Calculations with PBE in VASP are used to find the strain along the line at right angles to a shortest lattice vector under uniaxial stress at which the electron affinity of WS2 (single layer) comes to 3.92 eV, to within 0.01 eV. Calculations are available only at 0, +0.8, +1.6 and +3.2 %.

A first calculation at 0 % yields 3.87 eV.

A value that is too low at the very edge of the range leaves only one direction open. Accordingly, +1.6 % is tried next, with a result of 3.98 eV.

A linear estimate from the last two runs places the target at about +0.73 %. The run is made at +0.8 %, the nearest available setting, and gives 3.93 eV.

With this result inside the tolerance, the search is complete after three runs.